For BaTiO3 (R3m), the question was at which share of Ba replaced by Sr its volume per atom would equal 12.74 Å³, to within 0.06 Å³. Runs with PBE in VASP were made to answer it. Runs could be performed only at 0, 33.3, 66.7 and 100 %.

A first run was made at 33.3 % and gave 13.12 Å³. The value lay above the target, but one run did not indicate the direction of change. A second run at 0 % gave 13.54 Å³. A straight line through the last two runs reached the target at about 63 %. The nearest available setting was 66.7 %, which gave 12.72 Å³. The search was therefore finished, having reached 12.74 Å³ within the tolerance.